# A screen of films with (10-10) faces for a given electron affinity

We search among 9 films with (10-10) faces for one with an electron affinity of 3.326 eV. A difference of 0.080 eV is allowed. Each candidate is calculated in turn with LAK in VASP. Before these calculations, all structures had been relaxed with PBE.

The band gap of every candidate is known from earlier calculations. Here they are.

| candidate | crystal structure | film | band gap (eV) |
|---|---|---|---|
| MgTe(10-10) | – | 12 Å, Te at the surface | 3.12 |
| Pb6SeS5(10-10) | P-3m1 | 3.7 Å | 1.22 |
| InSb(10-10) | wurtzite | 16.2 Å | 0.66 |
| LuF3(10-10) | P-3m1 | 13.4 Å | 7.44 |
| AlP(10-10) | wurtzite | 13.5 Å | 2.40 |
| Na2LiF3(10-10) | P-3m1 | 11.0 Å | 5.86 |
| SiC(10-10) | P6_3mc | 10.7 Å, H-capped | 3.39 |
| GaN(10-10) | wurtzite | 11.2 Å | 2.00 |
| Mg3Te2S(10-10) | – | 12 Å, S at the surface | 3.10 |

For films with (10-10) faces, earlier results link band gap and electron affinity. Where the band gap is larger, the electron affinity is mostly smaller. This helps us pick candidates. The search begins with GaN(10-10), which gives 3.951 eV. The result is too high. A crystal with a larger band gap should help. We choose SiC(10-10), at 3.39 eV, and get 1.873 eV. The straight line through the last two results reaches the target at a band gap of about 2.42 eV, and AlP(10-10) (2.40 eV) is closest among those left. It gives 3.685 eV. Linear estimate puts the band gap at about 2.60 eV, so Mg3Te2S(10-10) (3.10 eV) is next. It gives 2.898 eV. The search is over, and it found nothing. By the results and the search rule, the band gap of the wanted crystal should be between 2.40 eV and 3.10 eV. No untried candidate has a value there. The best result was that of AlP(10-10), which gave 3.685 eV.